# Finding the pressure that gives CdPbS2 (P3m1) a chosen density

Aim: find the pressure at which CdPbS2 (P3m1) has a density of 5.72 g/cm³, within 0.02 g/cm³. Method: PBEsol, run in Quantum ESPRESSO. Calculations are limited to 0, 1, 2, 3 and 4 GPa.

Starting at 1 GPa, the value comes out at 5.60 g/cm³. So far the result is too low. It is known that pressure raises the density. The search therefore moves to 3 GPa, which gives 5.83 g/cm³. Drawing a straight line through the last two results puts the target near 2.0 GPa. At 2 GPa, the nearest available, the value is 5.72 g/cm³. This lies close enough to the target of 5.72 g/cm³, and the search stops after three runs.